# Finding the pressure that gives WMo3Te8 (Pm) a chosen lattice parameter c

Which pressure yields a lattice parameter c of 12.8196 Å (within 0.0400 Å) for WMo3Te8 (Pm)? We answer with PBE+D3(BJ) calculations in GPAW. Only 0, 2, 4 and 8 GPa are available as settings for the runs.

We start at 8 GPa and obtain 12.5570 Å. The current result is too low. We use the fact that pressure usually shortens the lattice parameters and choose 4 GPa as the next setting. This run gives 12.8111 Å. With this run the target 12.8196 Å is met within the tolerance. The search is complete after two runs.